## Which of the crystals that contain hafnium has the maximum zone-centre phonon frequency without LO shift I was after

To find which of 12 crystals that contain hafnium reaches a maximum zone-centre phonon frequency without LO shift of 340.78 cm⁻¹ (within 20.00 cm⁻¹), I ran r2SCAN in the unnamed plane-wave code on one candidate after another. The table below lists the volume per atom of every candidate, as known from earlier calculations.

| candidate | structure | volume per atom (Å³) |
|---|---|---|
| HfMo2 | cubic Laves | 17.93 |
| HfTiGe2O8 | Immm | 10.43 |
| BaSr2Hf3O9 | P-3m1 | 14.17 |
| ZrHfN | Cmmm | 15.75 |
| KLaHf2O6 | Amm2 | 13.88 |
| BaHfTiSnO6 | F-43m | 13.28 |
| HfTi3 | P4/mmm | 18.62 |
| Hf2SiSnO8 | I-4m2 | 11.94 |
| ZrHfO4 | I-4m2 | 14.18 |
| ZrHfTi2O8 | Cm | 13.27 |
| Ba2HfTiO6 | Fm-3m | 13.60 |
| HfW2 | cubic Laves | 18.19 |

Earlier results for crystals that contain hafnium suggest that the maximum zone-centre phonon frequency without LO shift is mostly lower when the volume per atom is larger. That guided my choice.

First I calculated HfTiGe2O8 and got 840.59 cm⁻¹.

With the value too high, the next candidate is ZrHfN, with a larger volume per atom (15.75 Å³). It yields 554.24 cm⁻¹.

Since the value is too high, the next choice is HfMo2, whose volume per atom is larger at 17.93 Å³. The result is 334.11 cm⁻¹.

This is the one, and the search ends here.